Data on AlGaAu6F12 (R-3m): pressure and the resulting lattice parameter c

Runs with PBEsol in Quantum ESPRESSO are used to find the pressure at which AlGaAu6F12 (R-3m) has a lattice parameter c of 22.761 Å, to within 0.030 Å. Calculations are available only at the following settings: 0, 5, 10 and 20 GPa.

The first run, at 0 GPa, gives 23.179 Å. It is known that pressure usually shortens the lattice parameters. With the current value too high, the next run therefore uses 10 GPa and returns 22.849 Å.

The change was in the right direction but too small. Going on to 20 GPa gives 22.709 Å. No setting meets the tolerance. The neighbouring settings 10 GPa and 20 GPa give results on either side of the target of 22.761 Å, but neither is close enough. The nearer is 20 GPa, at 22.709 Å, and linear interpolation between the two places the target at about 16.3 GPa.